Which pressure brings the lattice parameter b of Zr2Hf5N7 (C2/m) to 3.168 Å within 0.002 Å? Runs with vdW-DF-cx in SIESTA answer this. Calculations exist for 0, 3, 6 and 9 GPa and for no other settings.

Starting at 3 GPa yields 3.188 Å. So far the result is too high. We know that pressure usually shortens the lattice parameters. This points to 9 GPa, which gives 3.167 Å. That is close enough to 3.168 Å. The search stops after two runs. Exactly 3.168 Å would need about 8.71 GPa, by interpolation between runs.